# How to search crystals that contain sodium for a target elastic constant C12

We have 16 crystals that contain sodium, and we want to find one with an elastic constant C12 of 22.3 GPa, within 2.0 GPa. The elastic constant C12 is calculated with PET-OMat-S in UPET, one candidate at a time.

The following table gives one value per candidate: its mean nearest-neighbour distance, as found in earlier calculations.

| candidate | structure | mean nearest-neighbour distance (Å) |
|---|---|---|
| NaLiHfWO6 | R3 | 2.022 |
| BaNa2IN | P4/mmm | 2.767 |
| NaTaO3 | cubic perovskite | 2.155 |
| NaLiZr4O8 | F-43m | 2.170 |
| RbNaNbSe2 | P3m1 | 2.865 |
| NaYNi4Si2 | P-6m2 | 2.457 |
| NaNi4Sb12 | Im-3 | 2.652 |
| Na3Sb | P6_3/mmc | 3.140 |
| Na2Cd3Se4 | P-43m | 2.752 |
| NaLi2ZrCuSe4 | P-42m | 2.600 |
| NaLiAg2Te2 | P-3m1 | 2.949 |
| NaNbSe2 | P6_3/mmc | 2.723 |
| KNa2Sb | Heusler | 3.382 |
| NaLaSbI | P4/mmm | 3.259 |
| NaPbSb | P4/nmm | 3.203 |
| KNa2As | Heusler | 3.225 |

Let us use what is already known about crystals that contain sodium. For these crystals, earlier results show that a larger mean nearest-neighbour distance mostly comes with a lower elastic constant C12, and this helps us decide which candidate to try.

The first candidate is RbNaNbSe2. Its elastic constant C12 comes out as 17.6 GPa. Too low, so next comes BaNa2IN with a smaller mean nearest-neighbour distance of 2.767 Å, giving 21.3 GPa. We can stop here: this crystal meets the target of 22.3 GPa.